**Adjusting shear strain between [001] and [110] to set the mean nearest-neighbour distance of TaCo3 (Cu3Au type)**

Target: a mean nearest-neighbour distance of 2.525 Å (tolerance 0.001 Å) for TaCo3 (Cu3Au type), adjusted through the shear strain between [001] and [110]. Method: rSCAN, VASP. The computed settings are restricted to 0, +0.75, +1.5 and +2.25 %.

The initial calculation at +0.75 % yields 2.538 Å. Too high. With only one run, the direction is unknown, so 0 % was tried next. The result is 2.545 Å. A straight line through the last two runs reaches the target at about +2.14 %. The nearest available setting is +2.25 %, which gives 2.525 Å. The result agrees with the target of 2.525 Å within the tolerance, so no further runs were made.

All runs are summarized in the table below, in the sequence in which they were carried out.

```
strain (%)	mean nearest-neighbour distance (Å)
0.75	2.538
0	2.545
2.25	2.525
```